Our question concerns Ta2WN3 (P-62m): which thickness of a film with (10-10) faces yields a surface energy of 2.770 J/m² within 0.009 J/m²? We proceed by running PBEsol calculations in Quantum ESPRESSO. Since calculations could be done at 4.5, 8.9, 13.4 and 17.9 Å only, the question must be answered among these values.

At 13.4 Å, the starting point, the result is 2.747 J/m². The result lies below the target, and the direction is not yet known, so we add a run at 17.9 Å. It gives 2.737 J/m².

This went the wrong way, and the next run is therefore at 8.9 Å, on the opposite side, giving 2.769 J/m². This lies within the tolerance, so 2.770 J/m² counts as reached after three runs in total.